### Selecting from crystals that contain antimony by mean nearest-neighbour distance

The task is to find, among 9 crystals that contain antimony, a crystal with a mean nearest-neighbour distance of 2.1541 Å, within 0.0300 Å. The mean nearest-neighbour distance is computed for one candidate after another, using MACE-MPA-0 in MACE 0.3.16. We already have the mean atomic mass for each crystal. It is shown in the table.

| candidate | structure | mean atomic mass (u) |
|---|---|---|
| TaSbSe4 | Cmmm | 103.10 |
| TlSbS3 | Pnma | 84.46 |
| Ga8Sb3As3P2 | P3m1 | 75.61 |
| BiSbP2O10 | P-1 | 39.48 |
| Ca8Bi3SbO2 | Amm2 | 78.67 |
| Al6Sb3As2P | Cm | 59.00 |
| Sb3Te4 | P6_3/m | 125.10 |
| Ba2BiSbO6 | R-3 | 70.14 |
| Ba3SrBiSb | Pmmm | 138.39 |

We can use a trend found in earlier results for crystals that contain antimony. In these crystals, the mean nearest-neighbour distance is mostly larger where the mean atomic mass is higher. That guides our choice.

1. The search begins with Sb3Te4, which gives 2.9932 Å.
2. This is too high. So we choose a crystal with a lower mean atomic mass: Ga8Sb3As3P2, with 75.61 u. It gives 2.4960 Å.
3. The linear estimate gives a mean atomic mass of 41.58 u. The best match left is BiSbP2O10, at 39.48 u. The calculation gives 1.6777 Å.
4. A linear estimate from the last two results suggests a mean atomic mass of about 60.51 u. Among those left, Al6Sb3As2P is nearest, at 59.00 u. Its result is 2.4836 Å.

The results so far, together with the rule that guided the search, place the wanted crystal at a mean atomic mass between 39.48 u and 59.00 u. None of the untried candidates has a mean atomic mass in that range. The closest result was that of Al6Sb3As2P, at 2.4836 Å. The search therefore ends here without a match.